Elastic constant C11 screening across crystals that contain nitrogen

This section searches 11 crystals that contain nitrogen for one with an elastic constant C11 of 95.6 GPa to within 20.0 GPa, calculating the elastic constant C11 of each candidate in turn with PBE in SIESTA 5.4.2. The candidates and their formation energy, taken from earlier calculations:

| candidate | formation energy (eV/atom) |
|---|---|
| Sc3SnN (Pm-3m) | −1.2804 |
| HfMoN2 (P-6m2) | −1.1193 |
| Ga2PN (P-4m2) | −0.2798 |
| GeSnN2 (R-3m) | 0.4652 |
| AlN (wurtzite) | −1.5348 |
| Hf3N4 (Fd-3m) | −1.8386 |
| ZrN (NiAs type) | −1.9188 |
| HfTiN2 (P4/mmm) | −1.9339 |
| MgCdNF (P3m1) | −1.0517 |
| Sn3N4 (I-43d) | 0.2756 |
| CdGeN2 (P3m1) | 0.1781 |

Among crystals that contain nitrogen, a higher formation energy mostly goes with a lower elastic constant C11, according to earlier results. The choice of the next candidate follows this trend.

The search begins with Sc3SnN, for which the calculated elastic constant C11 is 206.7 GPa. This is too high, so a crystal with a higher formation energy is next: Ga2PN, with a formation energy of −0.2798 eV/atom. It gives 197.7 GPa. The result is too high. Sn3N4, with a higher formation energy of 0.2756 eV/atom, follows and gives 90.1 GPa. This meets the target within the tolerance, and the search among the crystals ends here.